Among 11 crystals of three elements, the search looks for one with a longitudinal speed of sound of 7.17 km/s, within 0.20 km/s. Each candidate is calculated separately with PBEsol in VASP 6.6.1. The table below collects the mean nearest-neighbour distance of all candidates, as obtained in earlier calculations.

```
candidate     structure  mean nearest-neighbour distance (Å)
HfTaC2             R-3m                                 2.25
Si3GeO8            Immm                                 1.78
Al5InP6            P3m1                                 2.38
Sc5InN6            C2/m                                 2.22
Nb2AlN         P6_3/mmc                                 2.34
NaSbTe2            R-3m                                 3.10
In2IBr             Amm2                                 3.08
ScNiAs     half-Heusler                                 2.49
Si2GeO6              C2                                 1.64
AsP2N5               Cm                                 1.69
ZrGeO4             Cmmm                                 1.94
```

Earlier results for crystals of three elements show that those with a larger mean nearest-neighbour distance mostly have a lower longitudinal speed of sound. The search uses this to choose the next candidate. Calculation of ZrGeO4 comes first and gives 7.98 km/s. To lower the result, the search moves to a larger mean nearest-neighbour distance, choosing Sc5InN6 (2.22 Å). Its result is 8.85 km/s. For Sc5InN6, the result moved the wrong way. The mean nearest-neighbour distance is therefore not the only factor, and the search continues. Since the value is above the target, a crystal with a larger mean nearest-neighbour distance is chosen next. This is ScNiAs, at 2.49 Å, and it gives 6.07 km/s. From the last two results, a linear estimate puts the target at about 2.38 Å in mean nearest-neighbour distance. Among those left, Al5InP6 is nearest at 2.38 Å, and its result is 6.98 km/s. This crystal meets the target of 7.17 km/s, found after four runs.